## Selection of a crystal with a target minimum optical phonon frequency from crystals of space group R3m

Which of 12 crystals of space group R3m has a minimum optical phonon frequency of 132.77 cm⁻¹, within 4.00 cm⁻¹? The candidates are calculated one by one with PBE in GPAW 26.7.0. Earlier calculations provide the volume per atom for each candidate, as given in the following table.

```
candidate   volume per atom (Å³)
WSiC2                       11.8
CrCuAsBr                    20.7
In2AsP                      27.8
GaBAs2                      18.8
TaSiC2                      12.4
ScInN2                      15.2
ZrSiC2                      13.4
Si3Ge7                      22.8
AlGaSbP                     25.2
Na2Li2TeSe                  25.5
LiAlS2                      20.3
MoSiC2                      11.7
```

In earlier results for crystals of space group R3m, the volume per atom and the minimum optical phonon frequency mostly move in opposite directions: a larger volume per atom goes with a lower minimum optical phonon frequency. This is used to select candidates. The search begins with Si3Ge7, which gives 50.97 cm⁻¹. As the value falls short of the target, the next candidate is chosen with a smaller volume per atom. This is MoSiC2 (11.7 Å³), which yields 139.03 cm⁻¹. A straight line through the last two results puts the target at a volume per atom of about 12.5 Å³. Of the remaining candidates, TaSiC2 comes nearest (12.4 Å³), and it gives 140.16 cm⁻¹. The result for TaSiC2 does not follow the rule of thumb, as it moved away from the target. The volume per atom is therefore not all that matters, and the search is continued. Since the value is too high, a candidate with a larger volume per atom follows, namely ZrSiC2 with 13.4 Å³. The calculation gives 135.31 cm⁻¹. Having reached the target after four runs, the search ends with this crystal.